This search looks for the biaxial strain in the (001) plane that gives PbBr2 (Cmce) a density of 5.586 g/cm³, allowing 0.005 g/cm³. All runs are done in VASP with rev-vdW-DF2. Runs are possible only at the following settings: -1, -0.5, +0.5 and +1 %.

The search starts at -1 %, which gives 5.666 g/cm³.

The current value is too high. Since stretching a crystal usually lowers its density, the next run moves to +0.5 %, which gives 5.585 g/cm³.

This meets the target of 5.586 g/cm³ within the tolerance, and the search is complete after two runs.

Interpolated between the calculated points, exactly 5.586 g/cm³ lies at about +0.481 %.